Target: mean nearest-neighbour distance of 3.11 Å, within 0.03 Å, among 13 crystals of space group Amm2. Method r2SCAN+rVV10, program unnamed, one candidate per run. The mean atomic mass, already known, is listed for each candidate:

```
candidate,mean atomic mass (u)
TaSn2BiO6,72.3
Sr3PbO4,66.8
V3Rh5,83.4
Al2PN,24.7
ScNbSn2F6,48.9
B4SbN3,25.9
MnCdCu4Sn2S8,57.2
BaTiO3,46.6
Tl2ICl,142.8
Ga4As3P,66.8
CaTi2PbSO5,45.5
ZrGePb2O6,67.4
SrNb6O16,39.2
```

The selection was guided by earlier results for crystals of space group Amm2, according to which those with a higher mean atomic mass mostly have a larger mean nearest-neighbour distance. For Ga4As3P, taken first, the mean nearest-neighbour distance is found to be 2.40 Å. To raise the value, Tl2ICl is calculated (mean atomic mass 142.8 u, higher): 3.11 Å. This matches the target within the tolerance, and the search ends with this crystal.